This section searches 13 crystals of space group I-4 that contain nitrogen for one with a band gap of 3.580 eV, to within 0.090 eV. Candidates are calculated one at a time with HSE06@PBE in GPAW. The crystal structures used here had been relaxed beforehand with PBE.

The following table gives the mean atomic mass of each candidate, which is known beforehand.

\begin{tabular}{lr}
\hline
candidate & mean atomic mass (u) \\
\hline
ZrSi4GeN8 & 28 \\
ZrSi5N8 & 25 \\
HfSi4GeN8 & 34 \\
Zn2SiSnN4 & 42 \\
SiGe5N8 & 36 \\
Hf5SiN8 & 74 \\
LiAlSi2N4 & 18 \\
SiGe4SnN8 & 39 \\
Zr5SiN8 & 43 \\
MgZnSiSnN4 & 37 \\
Mg2SiSnN4 & 31 \\
Si5GeN8 & 23 \\
GeSn5N8 & 56 \\
\hline
\end{tabular}

Earlier results suggest a useful rule for crystals of space group I-4 that contain nitrogen: where the mean atomic mass is higher, the band gap is mostly smaller. The search followed this rule in choosing candidates. The search begins with SiGe4SnN8, for which the calculation gives 2.742 eV. Since the result lies below the target, the next candidate should have a lower mean atomic mass. This is ZrSi4GeN8, with 28 u, and its calculation gives 3.622 eV. The search is complete with ZrSi4GeN8, which reaches 3.622 eV and so meets the target of 3.580 eV after two runs.